Target: an effective hole mass of 1.136 mₑ, within 0.100 mₑ. Candidates: 13 crystals of three elements. Method: PBEsol in CP2K, one candidate per run. Structural relaxation was done in advance, with LDA.

The table lists the minimum direct gap of every candidate, taken from earlier calculations.

```
candidate  structure  minimum direct gap (eV)
ScAlO3          C2/m                    4.027
MgZnSe2       P6_3mc                    1.560
SiGeO4          P2_1                    4.217
AlGaO3          C2/m                    3.307
ZrGeO4          Pmmn                    1.352
Ge5Te4S           Cm                    0.344
ScNbO4         P-4m2                    2.174
MgZn2S3           Cc                    2.457
Sr2CaF6        P-3m1                    7.200
Ta3NbO10          Pm                    2.689
Ta3SbO10        Pmm2                    1.981
Si2GeN4           Pm                    4.067
Al3Sb2As        Imm2                    1.012
```

Among crystals of three elements, a larger minimum direct gap has mostly gone with a larger effective hole mass in earlier results. The search uses this as a guide.

1. The calculation for ScAlO3 comes first and yields 1.988 mₑ.
2. Since the value is above the target, the search moves to a smaller minimum direct gap. Ta3NbO10, at 2.689 eV, yields 1.899 mₑ.
3. Too high. A crystal with a smaller minimum direct gap is chosen, MgZnSe2 (1.560 eV), and gives 0.309 mₑ.
4. A straight line through the two latest results gives a minimum direct gap of about 2.147 eV. ScNbO4 comes nearest with 2.174 eV, and its result is 1.156 mₑ.

The search ends with this crystal.